Finding the share of S replaced by Te that gives Li2S (antifluorite) a chosen Young's modulus

For Li2S (antifluorite), we want the share of S replaced by Te that gives a Young's modulus of 53.4 GPa within 2.0 GPa. Calculations with PBEsol in VASP 6.6.1 settle this. We can run the calculations at 0, 25, 75 and 100 %, and at no other settings.

At 0 %, the first result is 80.1 GPa.

An extreme setting was used first, and the result was too high. The remaining candidates all lie on one side of it. Next is 25 %, with a result of 67.3 GPa.

A straight line through the two latest results hits the target at about 52 %. The closest setting is 75 %, with a result of 52.7 GPa.

This is within the tolerance, so the search ends here.

The following table gives each of these runs in turn, from first to last.

\begin{tabular}{lr}
\hline
share replaced (\%) & Young's modulus (GPa) \\
\hline
0 & 80.1 \\
25 & 67.3 \\
75 & 52.7 \\
\hline
\end{tabular}